# Which pressure gives TiSi2O6 (C222) the band gap we want?

The task is to find the pressure at which TiSi2O6 (C222) has a band gap of 4.46 eV, within 0.02 eV, using PBE+D2 calculations in Quantum ESPRESSO. Before these calculations, the crystal structures had been relaxed with PBE. Not every setting is open to calculation. Runs can be carried out at 0, 3, 6 and 12 GPa only.

Starting at 0 GPa, the calculation gives 4.12 eV. With the first run at a limit of the range and its value too low, the remaining candidates all lie on one side. Trying 3 GPa next gives 4.27 eV.

Going by a straight line through the last two runs, the target should be near 6.8 GPa. The nearest setting, 6 GPa, produces 4.37 eV. The direction was right but the distance was not, so 12 GPa comes next, with a result of 4.45 eV. With that, the target of 4.46 eV is met within the tolerance after four runs.